**Which of the crystals that contain phosphorus has the desired density**

Which of 13 crystals that contain phosphorus has a density of 3.590 g/cm³, within 0.500 g/cm³? To answer this, r2SCAN calculations are run in VASP on one candidate after another.

The following table gives the mean atomic mass of each candidate, which is known beforehand.

```
candidate             mean atomic mass (u)
Ba3PN (Pm-3m)                         91.4
InPS4 (I-4)                           45.7
Ga3AsP2O12 (C2)                       29.9
MgSnAsP (I2_12_12_1)                  62.2
SrAlP (P4/nmm)                        48.5
Hf2Ni8As3P (Amm2)                     77.3
CaAlPO (P6_3mc)                       28.5
W3PN2 (P-62c)                        101.8
NbP4 (P4/mmm)                         43.4
In6As3P2N (P3m1)                      82.5
Au4AsP5 (Cm)                         101.8
In2CdGeP4 (I-42m)                     67.3
Ir2P (antifluorite)                  138.5
```

Earlier results for crystals that contain phosphorus indicate that a higher mean atomic mass mostly goes together with a higher density. The choice of candidates was based on this.

Starting with W3PN2, the calculated density is 14.332 g/cm³. This is too high, so a crystal with a lower mean atomic mass is tried next: CaAlPO, whose mean atomic mass is 28.5 u. It gives 2.699 g/cm³. A straight line through the last two results puts the target at a mean atomic mass of about 34.1 u. Of the remaining candidates, Ga3AsP2O12 comes nearest, with 29.9 u, and it gives 3.767 g/cm³. This crystal is therefore the one that was sought, found after three runs.